Which of 11 point defects in crystals that contain oxygen has a change in volume per atom of 3.61 %, within 0.30 %? Candidates are calculated one at a time with r2SCAN in the unnamed plane-wave code.

The table below gives the distance to the site's neighbours of each candidate. All values come from earlier calculations.

```
candidate    crystal structure                      defect  mean distance to neighbours (Å)
MgBi2O6               P4_2/mnm                    6.25% As                             1.88
Na2Be2O3                P2_1/c  Hg-doped, cell of 28 atoms                             2.45
WPb2O5                    C2/m  Ta-doped, cell of 32 atoms                             1.86
Ca3SiO                    Imma                     8.33% S                             2.58
Ti2O                 CdI2 type   S-doped, cell of 27 atoms                             2.27
Sr2RuSnO6                 I4/m  Ga-doped, cell of 40 atoms                             2.01
Li2O              antifluorite                    6.25% Cd                             2.25
Sr2Ti3O8                  C2/m  Ta-doped, cell of 26 atoms                             2.01
BaBiO3                    C2/m                      25% As                             1.88
Na2H6SeSO10                 P1  Hg-doped, cell of 40 atoms                             2.67
Mg5Zn2O7                  C2/m  Al-doped, cell of 42 atoms                             1.97
```

Earlier results for point defects in crystals that contain oxygen show that those with a larger distance to the site's neighbours mostly have a larger change in volume per atom. This guides the choice among the candidates.

The first calculation, for MgBi2O6 with 6.25% As, gives -1.68 %. Since the value is too low, S-doped Ti2O is taken next for its larger distance to the site's neighbours of 2.27 Å. The result is 3.79 %. The result agrees with the target of 3.61 % within the tolerance. This crystal is the one looked for.